The biaxial strain in the (001) plane at which the volume per atom of Fe2Ni8PdPt (P2/m) reaches 12.11 Å³, within 0.02 Å³, is sought by calculations with PET-OMat-S in UPET. No settings other than 0, +1, +2 and +3 % were considered in the runs.

The first calculation, at 0 %, results in 11.81 Å³.

It is known that stretching a crystal usually gives it more volume. As the current value is too low, +2 % is run next and gives 12.11 Å³. With this, the tolerance is satisfied. In total, two runs were made.